At which pressure does the lattice parameter a of TiCo2IrSi4 (Pm) come to 5.0385 Å, within 0.0070 Å? Calculations with PBEsol in VASP 6.6.1 are used to answer this. Only the following settings can be computed: 0, 4, 8, 12 and 16 GPa.

Starting at 0 GPa, the result is 5.1233 Å.

The value so far is too high. Since pressure usually shortens the lattice parameters, the next setting is 4 GPa, which gives 5.0785 Å.

From a straight line through the two latest points, the target lies at about 7.6 GPa. At 8 GPa, the nearest setting, the result is 5.0411 Å.

With this result the target of 5.0385 Å is met within the tolerance, after three runs in total.